# Which pressure gives the wanted mean nearest-neighbour distance for GaBPN (P3m1)

Target: a mean nearest-neighbour distance of 1.7627 Å for GaBPN (P3m1), within 0.0020 Å. The setting to vary is the pressure. All runs use PBEsol in GPAW. Settings are fixed in advance. They are 0, 5, 10 and 15 GPa, and runs are possible at these only.

The opening run uses 0 GPa. It yields 1.7765 Å. So far the result is too high. Since pressure usually brings the atoms closer together, the search moves to 5 GPa. That run gives 1.7629 Å. That is close enough to 1.7627 Å. No further runs are needed.